Using VASP 6.6.1 with r2SCAN, we search for the biaxial strain in the (11-20) plane that brings the volume per atom of Zn2SiSnO6 (R3) to 10.21 Å³ within 0.02 Å³. Only the settings 0, +1, +2 and +3 % are admissible for the calculations.

At 0 %, the initial calculation yields 9.84 Å³. The value obtained so far is too low. It is known that stretching a crystal usually gives it more volume, so the search moves to +1 % and obtains 9.96 Å³.

Linear estimation from the two latest runs gives about +3.1 %. The nearest available setting is +3 %, which returns 10.20 Å³. This value falls inside the tolerance, which concludes the search.